This search fixes the share of Ga replaced by Al for which GaSb (zinc blende) reaches a lattice parameter a of 6.1482 Å, give or take 0.0010 Å. Calculations: PBE+D4, CP2K. The only settings we can calculate are 0, 25, 50, 75 and 100 %.

We start at 75 % and get 6.1541 Å.

That is too high, and one run does not show which way to go. A second run at 100 % gives 6.1600 Å.

We fit a straight line to the last two runs, which hits the target near 50 %. The run at 50 %, closest to that, gives 6.1475 Å.

This meets the target of 6.1482 Å, so no further runs are needed.

The following table collects the runs above in chronological order.

| share replaced (%) | a (Å) |
|---|---|
| 75 | 6.1541 |
| 100 | 6.1600 |
| 50 | 6.1475 |